Which biaxial strain in the (0001) plane brings the in-plane stress of MgI2 (CdI2 type) to 0.63 GPa, give or take 0.09 GPa? The answer comes from r2SCAN+D3(BJ) calculations in the unnamed code. The data set covers -1.6, -0.8, +0.8 and +1.6 % and no intermediate settings.

The first run, at -0.8 %, gives -0.51 GPa. It is known that more stretching needs more tensile stress. With the current value too low, the next setting is +1.6 %, and it gives 0.91 GPa. By a linear estimate from the last two runs, the target lies at about +1.13 %. Running at +0.8 %, the nearest available setting, gives 0.47 GPa. Neither +0.8 % nor +1.6 % gives a result within the tolerance, even though these neighbouring settings enclose the target of 0.63 GPa. The better of the two is +0.8 %, at 0.47 GPa. A linear estimate between them puts the target at about +1.09 %.